Which thickness of a film with (311) faces brings the ionisation energy of Li2O (antifluorite) to 4.215 eV, within 0.004 eV? Calculations with PBEsol, done in GPAW, settle this. The structures used here come from a relaxation with HSE06. That step came first. The available settings are 5.5, 9.7, 13.8 and 18 Å. No other setting can be run.

First run at 5.5 Å. Result: 3.504 eV.

The first run used a setting at one end of the range. Its value was too low. Only settings on one side remain. The next run uses 13.8 Å. It gives 4.212 eV. This is close enough. The search stops.